At what biaxial strain in the (10-10) plane does the band gap of HfSi4GeN8 (R3m) come to 1.439 eV, within 0.007 eV? This is settled by calculations with VASP 6.6.1 using LDA. Calculations are available only at -3, -2, -1 and 0 %, so the answer has to be drawn from these settings.

Starting at 0 %, one obtains 1.458 eV.

A value that is too high at the very end of the range leaves only the settings on one side to be tried, and the search accordingly moved to -2 %, where the result was 1.366 eV.

The target lies between the results at -2 % and 0 %, so the next run is made at -1 %, in between, and gives 1.423 eV.

The search ended without a suitable setting. The target of 1.439 eV lies between the results for -1 % and 0 %, which are neighbours among the available settings, but neither falls within the tolerance. The closer of the two is -1 %, with 1.423 eV, and a straight line between the two results reaches the target at about -0.5 %.